**Density of La2Mn3Ir3Ge4 (P2/m) as a function of biaxial strain in the (001) plane**

For La2Mn3Ir3Ge4 (P2/m), we look for the biaxial strain in the (001) plane at which the density equals 10.688 g/cm³ within a tolerance of 0.020 g/cm³. The answer is found by running PBEsol calculations in the unnamed plane-wave code at several settings. Because runs are possible only at -1.5, -0.75, 0, +0.75 and +1.5 %, any setting outside this list lies beyond what the data set can address.

The initial run is made at -1.5 % and gives 10.982 g/cm³.

The value so far was too high, and since stretching a crystal usually lowers its density, the search moved to -0.75 %, which gave 10.882 g/cm³.

Drawing a straight line through the two most recent results puts the target at about +0.70 %. The closest setting that can be used is +0.75 %, which gives 10.682 g/cm³.

That result lies close enough to the target of 10.688 g/cm³, and no further runs were needed.

The table below lists every run described above in the order in which it was carried out.

| strain (%) | density (g/cm³) |
|---|---|
| -1.5 | 10.982 |
| -0.75 | 10.882 |
| 0.75 | 10.682 |